At what biaxial strain in the (0001) plane does the band gap of MoSe2 (P6_3/mmc) reach 0.877 eV, to within 0.006 eV? This is answered with a series of r2SCAN calculations in VASP. All structures were first relaxed with PBE+D3(BJ) and then used unchanged in the calculations. The permitted settings are fixed at -2, -1, 0, +1 and +2 %, and no other values can be requested.

The first run, at 0 %, gives 0.840 eV. This is too low, and one run does not show which way to go, so a second run is made at +2 %. It gives 0.790 eV. The value has moved further from the target, so the search continues on the other side, at -1 %. The result is 0.873 eV. As this falls within the tolerance, the search is complete after three runs.